At what share of Hf replaced by Zr does the lattice parameter a of Hf3TiS8 (single layer) come to 6.2394 Å, within a tolerance of 0.0030 Å? This is settled by calculations at the r2SCAN level in VASP. Calculations are, however, available only at 0, 33.3, 66.7 and 100 %, so the answer must be drawn from these settings alone.

The calculation at 0 % returns 6.2139 Å.

33.3 % is taken next, because the first run, made at the outermost setting, returned a value that was too low and so left only one direction open. The value at 33.3 % is 6.2378 Å. This agrees with the target of 6.2394 Å to within the tolerance, and the search ends after two runs.